Which of 10 crystals that contain silicon has an effective hole mass of 0.78 mₑ, within 0.07 mₑ? Calculations with LDA in CP2K 2026.2 are run for one candidate at a time. Previous calculations have determined the band gap of all candidates. The table gives these results.

```json
[
  {"candidate": "Si3SnO8 (P3m1)", "band gap (eV)": 3.59},
  {"candidate": "Si14GeSn (P-4m2)", "band gap (eV)": 0.30},
  {"candidate": "Si3PbC4 (P3m1)", "band gap (eV)": 0.79},
  {"candidate": "Si2SnO6 (C2)", "band gap (eV)": 3.42},
  {"candidate": "SiGeSn2O8 (Imm2)", "band gap (eV)": 1.94},
  {"candidate": "SiGe4SnN8 (C2/m)", "band gap (eV)": 1.87},
  {"candidate": "Zn2SiGeAs4 (Pc)", "band gap (eV)": 0.64},
  {"candidate": "Si4GeC5 (I-4)", "band gap (eV)": 1.48},
  {"candidate": "Si13Ge (Cm)", "band gap (eV)": 0.51},
  {"candidate": "TiSi4Sn3S16 (I-4m2)", "band gap (eV)": 0.35}
]
```

For crystals that contain silicon, those with a larger band gap have mostly shown a larger effective hole mass in earlier results. The choice of the next candidate follows this pattern.

First, Si3SnO8 is examined. Its effective hole mass is 1.86 mₑ.

The result is above the target. Moving to a smaller band gap leads to SiGeSn2O8, whose band gap is 1.94 eV. The calculation gives 1.40 mₑ.

The value exceeds the target, so the search moves to a smaller band gap. The next candidate, Si3PbC4, has 0.79 eV. It yields 0.60 mₑ.

The target lies above this value. The next crystal should have a larger band gap, and Si4GeC5, at 1.48 eV, is chosen. Its result is 0.49 mₑ.

Contrary to the expected trend, Si4GeC5 takes the value further from the target. This shows that the band gap is not the only factor. The search continues. Since the result is too low, a candidate with a larger band gap is chosen. SiGe4SnN8 has a band gap of 1.87 eV and gives 0.80 mₑ.

This crystal is therefore the one sought, and the search ends.